The task: among 12 crystals that contain indium, find a crystal with a shear modulus of 32.5 GPa, within 4.0 GPa. The unnamed code with PBE calculates one candidate after another.

For each candidate, the mean nearest-neighbour distance is already known from earlier calculations:

| candidate | structure | mean nearest-neighbour distance (Å) |
|---|---|---|
| Al2Ga3InN6 | C2/m | 2.067 |
| ScAlIn2O6 | P-6m2 | 2.021 |
| Sc3Ga2InN6 | C2/m | 2.169 |
| In2O3 | R-3c | 2.156 |
| GaIn3Sb2As2 | Fmm2 | 2.641 |
| Cr3InN4 | Pm-3m | 2.173 |
| Sc2InCuO4 | P-6m2 | 2.039 |
| In2CuAgSe4 | I-4 | 2.527 |
| InHO2 | Pmn2_1 | 1.447 |
| AlIn2As2N | Imm2 | 2.352 |
| ScIn5N6 | Pmm2 | 2.158 |
| InAlSb2 | R3m | 2.737 |

Earlier results for crystals that contain indium show that those with a larger mean nearest-neighbour distance mostly have a lower shear modulus, and this guides the choice of the next candidate.

We begin with Sc3Ga2InN6 and obtain 120.6 GPa.

This is too high, so the next candidate has a larger mean nearest-neighbour distance: InAlSb2, with 2.737 Å. It gives 23.6 GPa.

From a straight line through the last two results, the target corresponds to a mean nearest-neighbour distance of about 2.685 Å. Of the crystals left, GaIn3Sb2As2 (2.641 Å) fits best and returns 23.8 GPa.

The result lies below the target. We therefore turn to AlIn2As2N, whose mean nearest-neighbour distance of 2.352 Å is smaller, and obtain 29.9 GPa.

That matches the target of 32.5 GPa, and the search stops after four runs.